## The elastic constant C13 across crystals of space group I-4m2: locating a target value

Objective: one of 12 crystals of space group I-4m2 with an elastic constant C13 of 51.0 GPa, to within 4.0 GPa. Method: LDA in SIESTA, one candidate per run. Earlier calculations give the mean nearest-neighbour distance of each candidate:

| candidate | mean nearest-neighbour distance (Å) |
|---|---|
| AlIn2P3 | 2.45 |
| Al2CuAsSe2 | 2.40 |
| SiGeSn2O8 | 1.76 |
| BaNiAgP2 | 2.58 |
| Ge2Sn3C | 2.45 |
| Be5SeS4 | 2.09 |
| Ga3AsN2 | 2.06 |
| AlIn2Sb2P | 2.62 |
| AlGa2As3 | 2.44 |
| In3AsN2 | 2.26 |
| ScNbSiGeO8 | 1.75 |
| AlIn2N3 | 2.03 |

Previous results for crystals of space group I-4m2 establish a tendency for the elastic constant C13 to be lower where the mean nearest-neighbour distance is larger. The search makes use of this. The first calculation, for Ga3AsN2, yields 104.3 GPa. The next candidate, Ge2Sn3C, has a larger mean nearest-neighbour distance of 2.45 Å, chosen because the last result was too high. Its result is 50.6 GPa. This is the crystal that was sought, and the search ends.